The band gap of 10 crystals that contain indium is calculated one by one with PBEsol in GPAW until one comes to 1.29 eV within 0.06 eV. Before these calculations, all structures had been relaxed with r2SCAN. Known values of mean atomic mass for all candidates:

| candidate | structure | mean atomic mass (u) |
|---|---|---|
| Be4InAu3 | R3 | 92.72 |
| AlGaIn4N6 | Cm | 53.34 |
| AlInP2 | R3m | 50.94 |
| Al2GaInP4 | Pm | 45.30 |
| In4Cu2AsPSe4 | C222 | 84.01 |
| AlIn7N8 | P-42m | 58.92 |
| GaInTeS2 | Imm2 | 75.25 |
| In2SnSe4 | I-4m2 | 94.89 |
| Al2InSb3 | Imm2 | 89.01 |
| YGa2InN4 | I-4 | 49.90 |

Among crystals that contain indium, a higher mean atomic mass has mostly gone with a smaller band gap in earlier results. The choice of the next candidate relies on this, within crystals that contain indium only. AlGaIn4N6 comes first and gives 0.64 eV. Below target, so a lower mean atomic mass is needed. Al2GaInP4, at 45.30 u, gives 1.47 eV. A linear estimate through the last two points gives a mean atomic mass of about 47.04 u, so YGa2InN4, at 49.90 u, is next. It yields 1.33 eV. This matches the target of 1.29 eV within the tolerance, so the crystal is the one looked for.